Take 10 crystals that contain potassium. We're looking for an effective electron mass of 0.708 mₑ, to within 0.020 mₑ. We compute one candidate at a time, with optB88-vdW in CP2K. One thing to know: the crystal structures came from an earlier relaxation with r2SCAN.

Each candidate has a known band gap from earlier calculations. They are listed below.

```
candidate,structure,band gap (eV)
Rb2KAlF6,Fm-3m,6.8
K6Au2Si3Ge5,Pm,0.6
K6Au2Si5Ge3,Pm,0.8
Rb2KScF6,Fm-3m,6.6
KHgS,C2/m,1.0
K3AuSi3Ge,Pmn2_1,0.8
K3Sb2Cl9,P321,2.4
Rb2KInF6,Fm-3m,5.5
K2TaNbO6,Cm,2.2
Cs7KF8,Fm-3m,5.3
```

Earlier results for crystals that contain potassium show a pattern. Those with a larger band gap mostly have a smaller effective electron mass. We use that to pick the next candidate. Start with Cs7KF8. It comes out at 0.409 mₑ. That's below the target. We go for a smaller band gap: KHgS, with 1.0 eV. Result: 0.329 mₑ. With KHgS we drifted away from the target. So there's more to it than the band gap. Let's continue. Since the value is too low, the next candidate should have a smaller band gap. We choose K6Au2Si3Ge5 (0.6 eV), which gives 0.813 mₑ. The value is too high, so we move to a larger band gap. We take K6Au2Si5Ge3 (0.8 eV) and get 0.713 mₑ. Good. This is the crystal we wanted.